We want to find the strain along [001] under uniaxial stress at which LuAuSn (half-Heusler) has a mean nearest-neighbour distance of 2.8429 Å, give or take 0.0005 Å. To get there we run PET-OMAD-S calculations in UPET. The settings we can run are -1.6, -0.8, 0, +0.8 and +1.6 %, and those are the only ones available to us.

The first run is at +1.6 %, and it gives 2.8511 Å.
The result is too high. It helps to recall that stretching a crystal usually moves its atoms apart. Following that, we try +0.8 %, which gives 2.8481 Å.
If we draw a straight line through the last two points, it hits the target near −0.59 %. So we run at −0.8 %, the closest available setting, and get 2.8429 Å.
This is close enough to 2.8429 Å, and we can stop after three runs.